**WMo2 (CdI2 type): tuning the volume per atom through the strain along [0001] under uniaxial stress**

For WMo2 (CdI2 type), the volume per atom depends on the strain along [0001] under uniaxial stress. The aim is a volume per atom of 15.930 Å³, within 0.010 Å³. We calculate it with EAM in LAMMPS. Only the settings -2.4, -1.2, 0, +1.2 and +2.4 % can be computed. Values between them are not available.

We begin at 0 %. The result is 15.799 Å³. So far the result is too low. It is known that stretching a crystal usually gives it more volume. The search therefore moves to +2.4 %. The value there is 15.936 Å³. This lies within the tolerance of the target, so the search ends.